This search looks for the biaxial strain in the (001) plane that brings the volume per atom of Sn (I4_1/amd) to 27.205 Å³, to within 0.060 Å³, using PBEsol calculations in the unnamed plane-wave code. The set of permitted settings is limited to -1, 0, +1 and +2 %.

Starting at 0 %, the run returns 26.856 Å³. +2 % is chosen next because the value is too low and stretching a crystal usually gives it more volume. The calculation returns 27.590 Å³. The last two runs define a straight line that meets the target at about +1.0 %. The nearest possible setting, +1 %, yields 27.215 Å³. This is within the tolerance of the target, and the search ends after three runs.